Calculations with PBE in CP2K 2026.2 were used to determine at which pressure the volume per atom of MgCdSn2O6 (R3) came to 12.5 Å³, within 0.1 Å³. Runs were possible at 0, 4, 8 and 16 GPa and at no intermediate or further settings.

Starting at 0 GPa, the first result was 12.9 Å³.

At this stage the result was too high. It is known that pressure lowers the volume per atom, so the search moved to 4 GPa. There the value was 12.5 Å³.

The search was therefore finished, having reached 12.5 Å³ within the tolerance.